The goal is a minimum direct gap of 3.426 eV, within 0.090 eV, among 11 crystals that contain tellurium. The candidates are calculated one by one with r2SCAN+D4 in VASP. Each candidate's mean atomic mass is known in advance, as shown in the following table.

```
candidate     structure  mean atomic mass (u)
TeO3               R-3c                    44
Sb2Te3             R-3m                   125
Bi2Sb2Te3Se3       C2/m                   128
Zn4Te3Se           P3m1                    90
Na3TeF            Pm-3m                    43
BiSbTe3            P2/m                   143
MgCd2Te3           P3m1                   105
MgCdTe2           P-4m2                    98
Zn2TeSe           P-4m2                    84
BaLaAgTeO6        F-43m                    61
Mg4Te3Se           P3m1                    70
```

Since earlier results for crystals that contain tellurium show that those with a higher mean atomic mass mostly have a smaller minimum direct gap, we let the mean atomic mass guide which candidate comes next. The first candidate is MgCdTe2, and its minimum direct gap comes out as 2.036 eV. Below target. A candidate with a lower mean atomic mass is taken: TeO3, mean atomic mass = 44 u, giving 2.048 eV. Because the result is too low, we choose Na3TeF next, whose mean atomic mass of 43 u is lower. Its value is 3.376 eV. This is the crystal we were looking for, so the search ends here, after three runs.